The question was at which pressure the mean nearest-neighbour distance of HfO2 (Pca2_1) would be 2.0427 Å, with a tolerance of 0.0010 Å. It was answered by runs with PBEsol in VASP. Calculations could be carried out only at 0, 2.5, 5, 7.5 and 10 GPa.

A first calculation at 0 GPa yielded 2.0540 Å. The result up to this point was too high. Because pressure usually brings the atoms closer together, the setting was changed to 2.5 GPa. This gave 2.0482 Å.

A straight line through the last two runs reached the target at about 4.9 GPa. The nearest available setting, 5 GPa, gave 2.0433 Å. With 2.0433 Å at 5 GPa, the target of 2.0427 Å was met after three runs.